We looked for a density of 6.82 g/cm³, within 0.30 g/cm³, among 14 crystals that contain nitrogen. One candidate at a time was calculated with PBEsol in VASP. The following table lists the mean atomic mass, which is known for every candidate.

| candidate | mean atomic mass (u) |
|---|---|
| YSc2InN4 (R-3m) | 43.71 |
| Al4SbAs2N (Pmm2) | 49.19 |
| B4AsN3 (P3m1) | 20.02 |
| ZrTiW2N4 (Pmm2) | 70.35 |
| Ti4C3N (Pm-3m) | 30.19 |
| Sr3BiN (Pm-3m) | 97.17 |
| YSc2GaN4 (Cmmm) | 38.07 |
| Y4AlGaN6 (R3) | 44.70 |
| CaAlTlN2 (Cm) | 59.89 |
| Al2B3N5 (R3m) | 15.64 |
| TiNbWN3 (P3m1) | 61.11 |
| AlIn5N6 (P3m1) | 57.09 |
| ScNO4 (I-4) | 20.49 |
| YSc2AlGaN5 (Cm) | 34.56 |

In earlier results for crystals that contain nitrogen, crystals whose mean atomic mass is higher mostly have a higher density. We rely on this trend when selecting candidates. The first candidate was YSc2GaN4, with a density of 5.47 g/cm³. To raise the result, the next candidate needed a higher mean atomic mass. Al4SbAs2N, with 49.19 u, gave 4.07 g/cm³. Contrary to the rule of thumb, Al4SbAs2N moved the result away from the target. Factors other than the mean atomic mass must also play a part. Since the value was below the target, we chose a crystal with a higher mean atomic mass. The choice was ZrTiW2N4, at 70.35 u, which gave 11.39 g/cm³. Drawing a straight line through the last two results gives a mean atomic mass of about 57.14 u for the target. We chose AlIn5N6, at 57.09 u, and obtained 6.47 g/cm³. The last two results define a straight line that reaches the target at a mean atomic mass of about 58.03 u. The nearest remaining candidate, CaAlTlN2 with 59.89 u, gave 6.90 g/cm³. It is therefore the crystal that was looked for. The search required five runs.